Search for the strain along [100] under uniaxial stress that brings the transverse strain of Si2GeSnO8 (Immm) to 0.48 %, within 0.07 %. The values are calculated with LAK in VASP. The calculations can be done at -2, -1, +1 and +2 % and at no other setting.

At +1 %, the first run gives -0.31 %. Because a crystal that is stretched in one direction usually shrinks across it and the current value is too low, the next setting to try is -2 %. This yields 0.68 %.

A straight line through the last two runs reaches the target at about -1.4 %. The nearest available setting is -1 %. It gives 0.34 %. The search ends without a match. The target 0.48 % falls between the results for -2 % and -1 %, two neighbouring settings. Neither lies within the tolerance. -1 % comes closest, at 0.34 %. Linear interpolation puts the target near -1.4 %.